**Screening films with (101) faces that contain silicon by surface energy**

The search covers 13 films with (101) faces that contain silicon. The goal is a surface energy of 1.858 J/m², within 0.040 J/m². Each candidate is calculated in turn with MACE-MPA-0 in MACE. The candidates and their mean nearest-neighbour distances from earlier calculations are listed in the table.

```
candidate       crystal structure    film  mean nearest-neighbour distance (Å)
LaFeSi(101)                P4/nmm  10.5 Å                               2.4725
WSi2(101)                  I4/mmm  14.9 Å                               2.5661
CoPtSi4(101)               P4/mmm  12.8 Å                               2.3354
Zr2Si(101)                 I4/mcm   6.2 Å                               2.7041
NbNiSi(101)              P4_2/mmc   9.9 Å                               2.3492
Ta2Si(101)                 I4/mcm   3.9 Å                               2.6047
Hf2Si(101)                 I4/mcm  10.0 Å                               2.7031
NiRuSi4(101)               P4/mmm  12.8 Å                               2.3333
Co5Si3Ge2(101)             P4/mmm  10.8 Å                               2.3293
CoNiSi4(101)               P4/mmm  12.3 Å                               2.3045
SiO2(101)                  rutile   9.0 Å                               1.6942
MnSi2(101)                 I4/mcm   5.4 Å                               2.3308
TiNiSi4(101)               P4/mmm   6.3 Å                               2.3639
```

Earlier results on films with (101) faces that contain silicon give a trend. Where the mean nearest-neighbour distance is larger, the surface energy is mostly higher. The choice of candidate follows it.

First comes LaFeSi(101), with a surface energy of 1.140 J/m². The value is too low. So the next pick is Zr2Si(101), whose mean nearest-neighbour distance is larger, at 2.7041 Å. It gives 1.853 J/m². This crystal meets the target of 1.858 J/m². The search stops here.